I want to know at what biaxial strain in the (0001) plane the band gap of YAlO3 (R-3c) comes to 5.072 eV, within 0.007 eV, and I determine this from PBEsol calculations run in VASP 6.6.1. I can run the calculation at -0.5, 0, +0.5 and +1 % and at no other setting.

The first run, at +1 %, gives 4.926 eV. I began at one end of the available settings. The value was too low, so the only settings left to try were on one side, and I continued with 0 %. It gave 5.036 eV. A straight line through the last two runs reaches the target at about -0.33 %. The nearest available setting is -0.5 %, which gives 5.075 eV. This is close enough to the target of 5.072 eV, and the search ends after three runs.